### A screen of films that contain molybdenum by surface energy

Which of 9 films that contain molybdenum has a surface energy of 2.02 J/m², within 0.04 J/m²? The surface energy is calculated with PBEsol in Quantum ESPRESSO, one candidate at a time.

The table below lists the mean nearest-neighbour distance of each candidate, taken from earlier calculations.

| candidate | crystal structure | film | mean nearest-neighbour distance (Å) |
|---|---|---|---|
| NbMoN2(11-20) | P-6m2 | 5.9 Å | 2.064 |
| HfMoCN(11-20) | P3m1 | 5.9 Å | 2.066 |
| W3Mo2(001) | C2/m | 10.0 Å | 2.635 |
| NbMo2(100) | Fmmm | 6.3 Å | 2.590 |
| NiMo2(101) | I4/mcm | 9.2 Å | 2.429 |
| TaNbW2Mo2(010) | Amm2 | 6.8 Å | 2.707 |
| TaMoCN(11-20) | P3m1 | 4.4 Å | 2.087 |
| MoC(10-10) | NiAs type | 10.0 Å | 2.133 |
| ZrIr2MoSi2(100) | Pmn2_1 | 7.6 Å | 2.429 |

Within films that contain molybdenum, the surface energy has mostly been higher where the mean nearest-neighbour distance is larger, according to earlier results. This rule, limited to films that contain molybdenum, steers the choice of candidates. The search starts with ZrIr2MoSi2(100), which gives 2.89 J/m². That is too high, so the next candidate has a smaller mean nearest-neighbour distance: NbMoN2(11-20), with 2.064 Å. It gives 2.04 J/m². This crystal meets the target of 2.02 J/m², and the search stops after two runs.